Runs with PBE in GPAW were made to find the biaxial strain in the (0001) plane at which TaSiC2 (P3m1) had a mean nearest-neighbour distance of 1.9851 Å, within 0.0005 Å. Only the settings 0, +0.75, +1.5 and +2.25 % were available for the runs.

At 0 %, the first run gave 1.9779 Å.

At this point the result was too low. It is known that stretching a crystal usually moves its atoms apart. The search therefore moved to +1.5 %, which gave 1.9851 Å.

This was within the tolerance of the target, and the search ended after two runs.